**Target mean nearest-neighbour distance among crystals that contain ytterbium**

Among 13 crystals that contain ytterbium, the workflow seeks one with a mean nearest-neighbour distance within 0.040 Å of 1.609 Å, calculating the mean nearest-neighbour distance with MACE-MPA-0 in MACE 0.3.16 for one candidate at a time. Candidates and their known mean atomic mass:

<table>
<tr><th>candidate</th><th>mean atomic mass (u)</th></tr>
<tr><td>YbLaAl2O6 (P-3m1)</td><td>46.19</td></tr>
<tr><td>YbZrSi2 (Amm2)</td><td>80.11</td></tr>
<tr><td>YbYAl2O6 (P-3m1)</td><td>41.19</td></tr>
<tr><td>YbPt5 (P6/mmm)</td><td>191.41</td></tr>
<tr><td>YbS (rock salt)</td><td>102.56</td></tr>
<tr><td>YbNb2O6 (P4/mmm)</td><td>50.54</td></tr>
<tr><td>YbC6 (P6_3/mmc)</td><td>35.02</td></tr>
<tr><td>YbLuAl2O6 (P-3m1)</td><td>49.80</td></tr>
<tr><td>YbScSi2 (Amm2)</td><td>68.54</td></tr>
<tr><td>Yb4S3O (Pm-3m)</td><td>100.55</td></tr>
<tr><td>YbMg2 (P6_3/mmc)</td><td>73.89</td></tr>
<tr><td>YbGdAl2O6 (P-3m1)</td><td>48.03</td></tr>
<tr><td>YbSi (Cmcm)</td><td>100.57</td></tr>
</table>

Within crystals that contain ytterbium, candidates with a higher mean atomic mass have mostly shown a larger mean nearest-neighbour distance in earlier results, which directs the selection.

Run 1: YbPt5, giving 2.760 Å.

To lower the result, Yb4S3O is tried, with a lower mean atomic mass of 100.55 u. It gives 2.732 Å.

The result lies above the target, so the search moves to a lower mean atomic mass. YbC6, at 35.02 u, gives 1.616 Å.

This is the crystal being looked for. The search ends after three runs.